## Finding the biaxial strain in the (10-10) plane for a target maximum zone-centre phonon frequency without LO shift in SrGaGeH (P3m1)

The question is at which biaxial strain in the (10-10) plane the maximum zone-centre phonon frequency without LO shift of SrGaGeH (P3m1) reaches 1105.66 cm⁻¹, within 2.00 cm⁻¹. Calculations with PBEsol in CP2K 2026.2 answer it. We can run calculations at the following settings only: -2, -1, 0, +1 and +2 %.

At 0 %, the first run gives 1095.46 cm⁻¹. This is too low. With one run, the right direction is unknown. The second run uses +2 %. Its result is 1073.94 cm⁻¹.

The last two runs define a straight line. That line meets the target at about -0.9 %. The next run is at the nearest available setting, -1 %, and gives 1105.89 cm⁻¹. That meets the target of 1105.66 cm⁻¹. No further runs are needed.